Target: refractive index of 1.92, tolerance 0.05, among 10 crystals of two elements. Refractive index is computed per candidate, using r2SCAN+D4 in the unnamed plane-wave code. Earlier calculations supply minimum direct gap for all candidates, listed below.

\begin{tabular}{lrr}
\hline
candidate & structure & minimum direct gap (eV) \\
\hline
MgO & wurtzite & 4.25 \\
GaP & R-3m & 1.62 \\
AcBr3 & P6\_3/m & 4.60 \\
Ga2O3 & C2/m & 3.13 \\
SiO2 & C222\_1 & 6.39 \\
AlAs & zinc blende & 2.71 \\
AlSe & Pnnm & 1.94 \\
SiC & wurtzite & 4.49 \\
GaN & zinc blende & 2.24 \\
Li3N & P6/mmm & 1.72 \\
\hline
\end{tabular}

Among crystals of two elements, earlier results link a larger minimum direct gap to a lower refractive index in most cases. The search uses this to pick the next candidate.

Starting point AlSe, result 2.46. This is too high, so a crystal with a larger minimum direct gap comes next: Ga2O3, whose minimum direct gap is 3.13 eV. It gives 1.94. The result is close enough to 1.92, so this crystal is the one. Search finished.